Using MACE-MPA-0 in MACE, we look for the pressure that brings the lattice parameter a of NdTaZnPbO6 (F-43m) to 8.00 Å, within 0.01 Å. Calculations are available at 0, 5, 10, 15 and 20 GPa and at no other settings.

The search begins with a run at 10 GPa, which gives 7.94 Å.

We know that pressure usually shortens the lattice parameters. With the current value too low, this points to 5 GPa as the next setting, which gives 8.01 Å. This meets the tolerance, and the search finishes.